# Searching among films that contain sodium for a wanted ionisation energy

The question here was which of the 9 films that contain sodium reaches an ionisation energy of 4.804 eV to within 0.100 eV. I used LDA in GPAW and calculated the candidates one after the other.

From earlier calculations, I already knew the mean nearest-neighbour distance of each candidate. These values are listed here:

| candidate | crystal structure | film | mean nearest-neighbour distance (Å) |
|---|---|---|---|
| NaLaO2(11-20) | R-3m | 7.2 Å | 2.2482 |
| NaAlSeS(11-20) | R3m | 16.2 Å | 2.4734 |
| Na3Bi(0001) | P6_3/mmc | 14.4 Å | 3.0832 |
| NaF(001) | rock salt | 9.0 Å | 2.2532 |
| NaBiF4(11-20) | R-3m | 4.0 Å | 2.1703 |
| Na2S(110) | antifluorite | 20.3 Å | 2.7373 |
| NaCNO(11-20) | R3m | 3.5 Å | 1.4432 |
| NaLuS2(11-20) | R-3m | 7.6 Å | 2.5770 |
| NaNbSeS(11-20) | P-6m2 | 8.5 Å | 2.5181 |

My choice was guided by a trend in earlier results for films that contain sodium: those with a larger mean nearest-neighbour distance mostly have a lower ionisation energy.

I began the search with NaF(001) and obtained 7.165 eV.

Because the result was too high, I looked for a larger mean nearest-neighbour distance and chose Na3Bi(0001) at 3.0832 Å. I got 3.006 eV.

A linear estimate from the last two results pointed to a mean nearest-neighbour distance of about 2.7244 Å. I picked Na2S(110), with 2.7373 Å, as the closest remaining crystal and obtained 4.839 eV.

This crystal matches the target of 4.804 eV within the tolerance, which ended my search.